Tuning the maximum zone-centre phonon frequency without LO shift of Fe (hcp) by strain along [11-20] under uniaxial stress

At which strain along [11-20] under uniaxial stress does the maximum zone-centre phonon frequency without LO shift of Fe (hcp) come to 293.0 cm⁻¹, within 0.6 cm⁻¹? I used PET-OMAD-S calculations in UPET to find out. My runs can be set up at -1.5, 0, +1.5 and +3 % and nowhere else.

I started at 0 %, which gives 296.7 cm⁻¹. Too high, but from one run alone I could not tell which way to move. A second run at −1.5 % gives 293.1 cm⁻¹. That result lies close enough to the target of 293.0 cm⁻¹, and the search stops after two runs.